## Locating the wanted surface energy among films with (111) faces

Which of 10 films with (111) faces has a surface energy of 1.523 J/m², within 0.050 J/m²? Candidates are calculated one at a time with PBEsol in VASP.

The mean nearest-neighbour distance of every candidate is known from earlier calculations and is listed below.

| candidate | crystal structure | film | mean nearest-neighbour distance (Å) |
|---|---|---|---|
| LiAl3(111) | Cu3Au type | 9.3 Å | 2.80 |
| Fe3Ni(111) | Cu3Au type | 4.0 Å | 2.46 |
| AuPd3(111) | Cu3Au type | 11.3 Å | 2.76 |
| YSn3(111) | Cu3Au type | 13.4 Å | 3.14 |
| Te(111) | Pm-3m | 3.6 Å | 2.82 |
| TiZn3(111) | Cu3Au type | 8.9 Å | 2.62 |
| InAg3(111) | Cu3Au type | 7.2 Å | 2.90 |
| Mg2Pb(111) | antifluorite | 15.9 Å | 2.93 |
| Cs2ZrI6(111) | Fm-3m | 13.3 Å | 3.10 |
| ScPd3(111) | Cu3Au type | 4.6 Å | 2.67 |

Among films with (111) faces, earlier results show that a larger mean nearest-neighbour distance mostly goes with a lower surface energy. This guides the choice of candidates.

Run 1: Cs2ZrI6(111), giving 0.055 J/m². To raise the result, ScPd3(111) is tried, with a smaller mean nearest-neighbour distance of 2.67 Å. It gives 1.700 J/m². Linear estimate: mean nearest-neighbour distance of about 2.72 Å. Nearest remaining candidate: AuPd3(111) (2.76 Å), giving 1.546 J/m². The search stops here, since this crystal matches 1.523 J/m².